At what biaxial strain in the (001) plane does the band gap of LaB3O6 (C2/c) come to 4.83 eV, within 0.01 eV? To answer this, we carried out PBEsol calculations with Quantum ESPRESSO. Runs could be performed only at -1.2, 0, +1.2 and +2.4 %.

The first run, at 0 %, gives 5.06 eV.

The result is too high, but with only one point the direction of change is unknown. A second run at −1.2 % gives 5.13 eV.

The last step took the value further from the target. Going the other way, to +2.4 %, gives 4.83 eV.

The result falls within the tolerance, which completes the search after three runs.